AlP (wurtzite): finding the biaxial strain in the (11-20) plane that gives the wanted mean nearest-neighbour distance

The question here is which biaxial strain in the (11-20) plane brings the mean nearest-neighbour distance of AlP (wurtzite) to 2.39 Å, within 0.01 Å. I ran GFN1-xTB in tblite to find it. The available runs cover -3.6, -2.4, -1.2 and 0 % and nothing in between.

My first calculation is at 0 %. It gives 2.41 Å. With the value too high, I used what is known from physics: stretching a crystal usually moves its atoms apart. That pointed me to −2.4 %, and the run gave 2.37 Å. By a linear estimate from the last two runs, the target lies near −1.2 %. I run the closest available setting, −1.2 %, and get 2.39 Å. That is close enough, so no further runs were needed.